This section determines the biaxial strain in the (001) plane for which TaVF (Cm) attains a volume per atom of 13.081 Å³, to within 0.020 Å³, using LDA calculations in GPAW. Runs can be carried out only at 0, +1, +2 and +3 %, so the answer has to be found among these settings.

At 0 %, the first run gives a value of 12.907 Å³. So far the value is too low. Since stretching a crystal usually gives it more volume, the next setting should lie on the side that corrects this, and +2 % was chosen. It gave 13.235 Å³.

Drawing a straight line through the last two runs places the target near +1.1 %. The closest setting that can be used is +1 %, and there the result is 13.072 Å³. This is close enough to the target to end the search, which took three runs in total.